The search covers 9 crystals that contain carbon, with a shear modulus of 22 GPa, within 4 GPa, as the aim. One candidate at a time is calculated with r2SCAN in the unnamed plane-wave code. For each candidate the volume per atom is known from earlier calculations and appears in the following table.

| candidate | volume per atom (Å³) |
|---|---|
| GeC (wurtzite) | 11.90 |
| Hf3TaSiC (Aem2) | 15.96 |
| HfTa3C4 (I4/mmm) | 11.39 |
| Na2PdC2 (P-3m1) | 17.91 |
| NbMoSiC (P-6m2) | 13.33 |
| TaNb2C3 (P-6m2) | 11.57 |
| HfTa3C4 (P4/mmm) | 11.40 |
| Ta6CN2 (P312) | 13.42 |
| Hf6Ta2Si2GeC (C2) | 17.05 |

For crystals that contain carbon, earlier results show that a larger volume per atom mostly goes with a lower shear modulus, and this guides the choice.

The calculation for Hf6Ta2Si2GeC, taken first, yields 119 GPa.

Too high. Moving to a larger volume per atom, the next candidate is Na2PdC2 (17.91 Å³), which gives 22 GPa.

The crystal sought is thus found, its value meeting the target of 22 GPa within the tolerance.